## Locating the strain along [0001] under uniaxial stress at which InP (wurtzite) reaches a target volume per atom

For InP (wurtzite), we search for the strain along [0001] under uniaxial stress that brings the volume per atom to 25.350 Å³ within 0.040 Å³. Each run is a PBEsol calculation in GPAW. For this question the available settings are 0, +1.5, +3 and +4.5 %. Intermediate values cannot be run.

Our starting point is 0 %, which gives 25.261 Å³.
The result so far is too low, and stretching a crystal usually gives it more volume. On that basis the search continues with +3 %, which returns 25.687 Å³.
The target lies between the results at 0 % and +3 %, so we try +1.5 %, which lies between them. It gives 25.470 Å³.
This search finds no suitable setting. The results for 0 % and +1.5 % lie on opposite sides of 25.350 Å³, and neither is within the tolerance. The nearer is 0 %, at 25.261 Å³. If the result changes linearly between them, the target corresponds to about +0.6 %.